The task is to find which of 14 crystals that contain phosphorus comes to a Young's modulus of 82 GPa, allowing 2 GPa. The candidates are calculated with MACE-MPA-0 in MACE 0.3.16, one at a time.

The volume per atom of each candidate is already known from earlier calculations and is listed in the table below.

\begin{tabular}{lr}
\hline
candidate & volume per atom (Å³) \\
\hline
CoCuAs2P2 (P-1) & 15.9 \\
YPbPS (P4/mmm) & 24.8 \\
SrLiIn3P4 (P-43m) & 26.8 \\
Al5SbP4 (I-4) & 22.2 \\
Ga5AsP4 (R3m) & 21.4 \\
Ni6AsP2 (P-6) & 11.6 \\
CoPtW2P2 (Pmn2\_1) & 13.4 \\
Ba2BiPO6 (Fm-3m) & 14.1 \\
NbGaP (P-62m) & 15.7 \\
Al3AsPN (P3m1) & 17.7 \\
In3AsPN (Pm) & 23.3 \\
Al2SbP (P3m1) & 24.9 \\
AlGaPN (Cm) & 15.4 \\
Al2InAsP2 (P3m1) & 23.4 \\
\hline
\end{tabular}

Among crystals that contain phosphorus, the Young's modulus has mostly been found to decrease as the volume per atom becomes larger in earlier results, so this helped decide which candidate to try next.

The first candidate is Al2InAsP2, and its Young's modulus comes out as 86 GPa. This is too high, so the next candidate has a larger volume per atom: YPbPS, with 24.8 Å³. It gives 88 GPa. Here the rule of thumb fails, because the result for YPbPS moved away from the target. The volume per atom alone does not decide the outcome, so the search continues. Since the result is above the target, a crystal with a larger volume per atom is chosen next. This is SrLiIn3P4, whose volume per atom is 26.8 Å³, and it gives 38 GPa. The last two results give a straight line. The target lies at a volume per atom of about 25.0 Å³. Of the candidates left, Al2SbP is closest (24.9 Å³). It gives 82 GPa. The result is within the tolerance, which means this crystal is the answer, found after four runs.